Searching among crystals of space group P-3m1 that contain bromine for a chosen density

Suppose we need a crystal with a density of 3.43 g/cm³, within 0.05 g/cm³, from a set of 10 crystals of space group P-3m1 that contain bromine. Calculations with PBE in VASP 6.6.1 are done for one candidate after another. The mean atomic mass of each candidate is already known and is listed below.

\begin{tabular}{lr}
\hline
candidate & mean atomic mass (u) \\
\hline
KInBr2 & 78 \\
Al2GaBr9 & 70 \\
Ca2PbBr6 & 85 \\
Cs2RbSn3Br9 & 95 \\
KAgBr2 & 77 \\
MgCd2Br6 & 81 \\
Ag3IBr2 & 102 \\
MgZn2Br6 & 70 \\
CsTlBr2 & 124 \\
Cs2MgTiBr6 & 82 \\
\hline
\end{tabular}

In earlier results for crystals of space group P-3m1 that contain bromine, the mean atomic mass and the density mostly rise together, those with a higher mean atomic mass having a higher density. We follow this trend in choosing.

The search opens with KAgBr2, whose density is 4.18 g/cm³.

The result is too high. Following the rule of thumb, we pick Al2GaBr9, which has a lower mean atomic mass of 70 u, and obtain 3.46 g/cm³.

This crystal is the one we were looking for, found after two runs.